The biaxial strain in the (001) plane required for a given density of Al2Ga3Sb4As (Cm)

The density of Al2Ga3Sb4As (Cm) depends on the biaxial strain in the (001) plane. The setting at which it reaches 4.96 g/cm³, within 0.01 g/cm³, is located here by calculations with PBEsol in VASP. The available settings are restricted to -3, -2, -1 and 0 %, and no intermediate values can be computed.

Starting at −1 %, one obtains 5.03 g/cm³. The value obtained so far is too high. Since stretching a crystal usually lowers its density, the next run is made at 0 %, which gives 4.96 g/cm³. The result is thus close enough to the target, and the search is complete after two runs.